Among 12 crystals that contain niobium, a crystal with an effective hole mass of 1.800 mₑ is sought, with a tolerance of 0.040 mₑ. Each candidate is calculated in turn, using PBEsol in GPAW. Earlier calculations give the band gap of every candidate. These values are collected in the table below.

| candidate | structure | band gap (eV) |
|---|---|---|
| LaY5Nb2O14 | C2/m | 2.932 |
| TaNbCu6Te8 | P-42m | 0.941 |
| YNbO4 | P2/c | 3.426 |
| TaNb2VO10 | Cm | 1.061 |
| NbFeAs | half-Heusler | 0.551 |
| Li3NbTe4 | P-43m | 1.426 |
| ZrNbNO3 | P2_1 | 2.517 |
| MgTaNbO6 | P4_2nm | 2.497 |
| NbInO4 | Cmmm | 2.055 |
| NbAsO4 | Cmmm | 0.322 |
| NbInO4 | P-4m2 | 2.012 |
| NbFeBi | half-Heusler | 0.596 |

Among crystals that contain niobium, a larger band gap mostly goes with a larger effective hole mass, as earlier results show. The search uses this to choose the next candidate.

1. The first candidate, NbAsO4, gives 1.540 mₑ.
2. A result that is too low calls for a larger band gap. The candidate NbFeBi has 0.596 eV. It yields 0.944 mₑ.
3. The rule of thumb fails for NbFeBi, whose result moved away from the target. The band gap does not determine everything. Since the result is too low, NbInO4 (P-4m2) is chosen next for its larger band gap of 2.012 eV. It yields 1.554 mₑ.
4. A straight line through the last two points indicates a band gap of about 2.583 eV, and ZrNbNO3, whose band gap of 2.517 eV is the nearest among the rest, returns 1.800 mₑ.

With this result, the target of 1.800 mₑ is met within the tolerance. The crystal sought has thus been found.